VSi2 (P6_222): matching a target volume per atom by varying the biaxial strain in the (0001) plane

We searched for the biaxial strain in the (0001) plane that gave VSi2 (P6_222) a volume per atom of 12.76 Å³, within 0.03 Å³. The calculations used PBEsol in GPAW 26.7.0. The answer had to come from runs at 0, +1, +2 and +3 %. Those were the only settings allowed.

At +3 %, the first run gave 13.18 Å³. We had a value that was too high. The physics was clear: stretching a crystal usually gives it more volume. So +2 % came next. Its result was 12.97 Å³. A straight line through the last two runs reached the target at about +1.0 %. The nearest available setting was +1 %. It gave 12.76 Å³. That fell within the tolerance. No further run was needed.

For reference, every run is listed below in the order it was made.

\begin{tabular}{lr}
\hline
strain (\%) & volume per atom (Å³) \\
\hline
3 & 13.18 \\
2 & 12.97 \\
1 & 12.76 \\
\hline
\end{tabular}